Selection among crystals that contain sulfur by maximum zone-centre phonon frequency without LO shift

Among 13 crystals that contain sulfur we look for a crystal whose maximum zone-centre phonon frequency without LO shift is 267 cm⁻¹ to within 8 cm⁻¹. Each candidate is calculated separately with SevenNet-l3i5, using SevenNet. The mean atomic mass of each candidate is known beforehand. The values are:

| candidate | structure | mean atomic mass (u) |
|---|---|---|
| SrAg4CS | P-6m2 | 80.45 |
| In2TeS | Fmmm | 97.32 |
| LiGaSeS | I2_12_12_1 | 46.92 |
| Mg2Cd2TeS3 | Pmmm | 62.15 |
| BaSrGe2S6 | P-6m2 | 56.26 |
| Hg4SeS3 | C2/m | 122.19 |
| BaSrHf2S6 | P-6m2 | 77.43 |
| CdHgTeS | P3m1 | 118.16 |
| Pb7Se2S5 | C2/m | 126.33 |
| SnPbSeS | R3m | 109.24 |
| HfTi3S8 | Cm | 48.21 |
| CdSn4S5 | I4/mmm | 74.75 |
| Zn5Sn2SeS6 | R3m | 59.69 |

For crystals that contain sulfur, earlier results suggest that a higher mean atomic mass usually comes with a lower maximum zone-centre phonon frequency without LO shift, so the choice follows that trend.

For SnPbSeS, chosen first, the result is 188 cm⁻¹. This is too low, so a crystal with a lower mean atomic mass is taken next: BaSrHf2S6, with 77.43 u. It gives 370 cm⁻¹. From a linear estimate, the target corresponds to a mean atomic mass of roughly 95.43 u. We therefore calculate In2TeS, whose mean atomic mass of 97.32 u is nearest to this, and obtain 293 cm⁻¹. After three runs, the search stops. The guiding rule, applied to the results so far, calls for a mean atomic mass between 97.32 u and 109.24 u, and no candidate that remains untried has a mean atomic mass in that interval. The nearest value was found for In2TeS: 293 cm⁻¹.